Target: a lattice parameter c of 3.1096 Å ± 0.0030 Å for HfGeO4 (Cmmm). Parameter varied: share of O replaced by N. Method: PBE, VASP. The available settings are limited to 0, 6.25, 12.5 and 25 %, and each run uses one of these.

At 0 % the first result is 3.0736 Å. Since the result at the extreme setting was already too low, the search continues on the one remaining side with 6.25 %, which gives 3.0913 Å. A straight line through the last two runs reaches the target at about 12.7 %. The nearest available setting is 12.5 %, which gives 3.1088 Å. The value is within the tolerance, which ends the search after three runs.